### Tuning the density of Ta3VSe10 (Amm2) by pressure

Problem: find the pressure at which the density of Ta3VSe10 (Amm2) reaches 5.43 g/cm³ within 0.01 g/cm³. The density is calculated with PET-OMat-S+D3(BJ) in UPET. Calculations are available only at the following settings: 0, 0.5, 1 and 1.5 GPa.

At 0 GPa the calculation yields 5.24 g/cm³. Present result: too low. Relevant relation: pressure raises the density. Next setting: 0.5 GPa. Result at 0.5 GPa: 5.34 g/cm³.

A straight line through the last two runs reaches the target at about 0.95 GPa. The nearest available setting is 1 GPa, which gives 5.43 g/cm³. The deviation from 5.43 g/cm³ is within the tolerance. The search is complete after three runs.